Out of 11 crystals of three elements, one with a band gap of 0.57 eV is wanted, within 0.10 eV. The band gap of each candidate is calculated separately, with PBE in VASP 6.6.1.

Below is a table of the candidates and their known mean atomic mass.

| candidate | mean atomic mass (u) |
|---|---|
| HfTiO4 (F-43m) | 48 |
| LaAsTe3 (P2_1/m) | 119 |
| TaPtGe (P4/nmm) | 150 |
| HfTiO4 (P4/mmm) | 48 |
| HfSi3O8 (C2/m) | 33 |
| B5Sb3As8 (Pm) | 64 |
| Ni3CuSn2 (P-6m2) | 80 |
| Zr3HfN4 (Cmmm) | 64 |
| Ga3AlAs4 (P-43m) | 67 |
| ScTaO4 (C2/m) | 48 |
| TaVO5 (P4/nmm) | 45 |

Among crystals of three elements, a higher mean atomic mass has mostly gone together with a smaller band gap in earlier results, and the search uses this to choose the next candidate. Starting with TaPtGe, the calculated band gap is 0.00 eV. Since the value is too low, the next choice is LaAsTe3, with a lower mean atomic mass of 119 u. The result is 0.00 eV. This is too low, so the next candidate has a lower mean atomic mass: Ga3AlAs4, whose mean atomic mass is 67 u. It gives 0.53 eV. That value is close enough to 0.57 eV, so this crystal is the one sought, found after three runs.